The task is to find the pressure at which the lattice parameter c of B2PN (P-6m2) reaches 7.227 Å, within 0.030 Å. Calculations with r2SCAN+D3(BJ) in VASP answer this. Calculations are available only at 0, 1, 2 and 3 GPa.

Run 1 is at 3 GPa and gives 6.698 Å. A result that is too low calls for a change of setting. The change is chosen because pressure usually shortens the lattice parameters. 1 GPa is taken next. It yields 6.997 Å. The straight line through the last two points gives -0.5 GPa. The nearest possible setting is 0 GPa. There the value is 7.221 Å. The tolerance is met. The search took three runs in total.

Below, each run appears as one row. The rows follow the order in which the runs were made.

| pressure (GPa) | c (Å) |
|---|---|
| 3 | 6.698 |
| 1 | 6.997 |
| 0 | 7.221 |